# The pressure that gives Al4As2PN (R3m) a chosen lattice parameter a

For Al4As2PN (R3m), the lattice parameter a depends on pressure. The aim is a value of 3.7304 Å, within 0.0060 Å. The calculations are done with GFN1-xTB in tblite. The settings at which a calculation may be performed are restricted to 0, 3, 6 and 9 GPa.

A first calculation at 9 GPa gives 3.6928 Å.

So far the result was too low. It is known that pressure usually shortens the lattice parameters. That pointed to 6 GPa as the next setting. The run gave 3.7279 Å.

The value is close enough to the target. No further runs are needed.